We are looking for a crystal with a shear modulus of 35 GPa, give or take 1 GPa, among 14 crystals that contain arsenic. Each candidate is calculated in turn with SevenNet-0, using SevenNet. From earlier work, the formation energy of each candidate is as follows.

```
candidate    structure  formation energy (eV/atom)
AlInSbAs          P3m1                      -0.220
AlGa2SbAs2        Imm2                      -0.302
Al3GaSbAs2P         Pm                      -0.403
AlGa5As5P         P3m1                      -0.383
GaIn5As5P           Cm                      -0.244
GaIn3As4         P-43m                      -0.251
NbAs            I4_1md                      -0.610
CoNiAsP          P-3m1                      -0.423
NbAsP               Cm                      -0.586
EuSnAsN           P3m1                      -0.070
Al2In2SbAs3        R3m                      -0.283
Rb4AsF            R-3m                      -0.878
Al3Ga2BAs6        P31m                      -0.298
Ga5AsP4          I-4m2                      -0.409
```

Earlier results for crystals that contain arsenic show that those with a higher formation energy mostly have a lower shear modulus, which guides the choice here. We begin with AlGa5As5P. Its shear modulus is calculated as 29 GPa. Below target, hence a candidate with a lower formation energy: CoNiAsP, with -0.423 eV/atom, giving 31 GPa. The value falls short, so we pick NbAsP, with a lower formation energy of -0.586 eV/atom. Result: 36 GPa. That matches the target of 35 GPa. Search closed after three runs.